The aim here is to find which of 11 crystals of space group P-6m2 that contain sulfur has a density of states near the Fermi level of 0.85 states/eV per atom within 0.03 states/eV per atom, calculating the density of states near the Fermi level with optB88-vdW in CP2K 2026.2 for one candidate at a time. The calculations start from structures that had already been relaxed with PBE+D3(BJ). Known values of the mean atomic mass for all candidates are collected in the following table.

```
candidate  mean atomic mass (u)
ReMoSe2S2                 84.04
TaMoS4                    67.52
PtWS4                     84.53
NbMoS4                    52.85
ReWS4                     83.05
NbTeS                     84.19
TaTeS                    113.54
HfTeS                    112.72
ReSeS                     99.08
ReMoS4                    68.40
ReTeS                    115.29
```

Since earlier results for crystals of space group P-6m2 that contain sulfur mostly pair a higher mean atomic mass with a higher density of states near the Fermi level, candidates were chosen with this in mind.

1. Starting with TaMoS4, the calculation yields 0.39 states/eV per atom.
2. Since the result lies below the target, the next candidate has a higher mean atomic mass. It is ReSeS, at 99.08 u, and it gives 0.83 states/eV per atom.

After two runs, ReSeS is found to meet the target of 0.85 states/eV per atom, with 0.83 states/eV per atom.